A search among crystals of space group P4/mmm for a chosen minimum direct gap

TASK calculations in VASP 6.6.1, done one candidate at a time, are used to find which of 13 crystals of space group P4/mmm has a minimum direct gap within 0.100 eV of 3.043 eV. The crystal structures used here had been relaxed beforehand with r2SCAN.

Each candidate is listed with its mean atomic mass, which is known beforehand.

| candidate | mean atomic mass (u) |
|---|---|
| MgScNO | 24.82 |
| BaZrAl2O6 | 37.85 |
| Sc3InN4 | 38.21 |
| Sr2ZrTiO6 | 41.03 |
| BaHfAl2O6 | 46.58 |
| Mg2ZrTiO6 | 28.37 |
| BaAl2SnO6 | 40.60 |
| BaTiAl2O6 | 33.52 |
| Ca2ZrTiO6 | 31.52 |
| Ba2HfTiO6 | 59.70 |
| ZrSnPb2O6 | 72.03 |
| ZrTiPb2O6 | 64.95 |
| Ba2ZrHfO6 | 64.04 |

For crystals of space group P4/mmm, earlier results suggest that the minimum direct gap is mostly larger where the mean atomic mass is higher. We use this as a guide. Starting with MgScNO, we obtain 1.733 eV. The result is too low. Going to a higher mean atomic mass leads us to BaAl2SnO6 (mean atomic mass 40.60 u), with a result of 0.359 eV. With BaAl2SnO6, the result moved the wrong way. The rule of thumb is only a rough guide, and the mean atomic mass is not all that matters. We carry on. Because the last result is too low, the next choice is ZrSnPb2O6, a crystal with a higher mean atomic mass (72.03 u). It gives 3.894 eV. A linear estimate from the last two results places the target near a mean atomic mass of 64.46 u. The nearest remaining candidate is Ba2ZrHfO6 (64.04 u), which yields 4.743 eV. Ba2ZrHfO6 does not follow the rule of thumb, since its result lies further from the target. So the mean atomic mass is not all that counts, and the search continues. Since the result is above the target, the next candidate should have a lower mean atomic mass. We choose Sr2ZrTiO6 (41.03 u), which gives 2.972 eV. With this result inside the tolerance, the search stops here, after five runs.